# Determination of the biaxial strain in the (001) plane at which V6CN5 (P2/m) attains a prescribed density

This problem asks for the biaxial strain in the (001) plane that brings the density of V6CN5 (P2/m) to 6.24 g/cm³, within 0.01 g/cm³. Each run is an r2SCAN calculation in VASP. Calculations can be carried out only at the following settings: -1, 0, +1 and +2 %.

Starting at 0 %, the calculation gives 6.16 g/cm³. The current value is too low. It is known that stretching a crystal usually lowers its density, so the search continues with -1 %, which yields 6.24 g/cm³. The target is thus met within the tolerance, and the search concludes after two runs.